The task is to find, among 9 crystals that contain selenium, one with a minimum direct gap of 0.76 eV to within 0.06 eV. Candidates are calculated one by one with rev-vdW-DF2 in VASP. The table below lists the volume per atom for each candidate, taken from earlier calculations.

| candidate | structure | volume per atom (Å³) |
|---|---|---|
| Mo2SeS3 | Pm | 18.438 |
| Pb4TeSe2S | Pmm2 | 30.195 |
| HfSnSe4 | P-3m1 | 25.701 |
| ZnCdSeS | R3m | 24.324 |
| KLiSe | P4/nmm | 24.190 |
| Ga2InTeSe2 | Cm | 28.489 |
| P8Se11O | P1 | 23.626 |
| Ge4Te3Se | Pm | 26.686 |
| Sn8TeSe7 | Cm | 27.977 |

Within crystals that contain selenium, earlier work shows that a smaller minimum direct gap is mostly found together with a larger volume per atom, and candidates are chosen accordingly. For Ga2InTeSe2, the first candidate, the minimum direct gap comes out at 0.25 eV. The result falls short of the target. The next candidate is therefore HfSnSe4, whose volume per atom is smaller at 25.701 Å³, and it yields 0.90 eV. Linear estimation from the last two results points to a volume per atom near 26.301 Å³. Ge4Te3Se, whose volume per atom is 26.686 Å³, is the closest left, and it gives 0.51 eV. The search ended without a match. On the results so far and the rule that guided the search, the wanted crystal should have a volume per atom between 25.701 Å³ and 26.686 Å³, but none of the untried candidates falls within that range. The closest result was that of HfSnSe4, at 0.90 eV.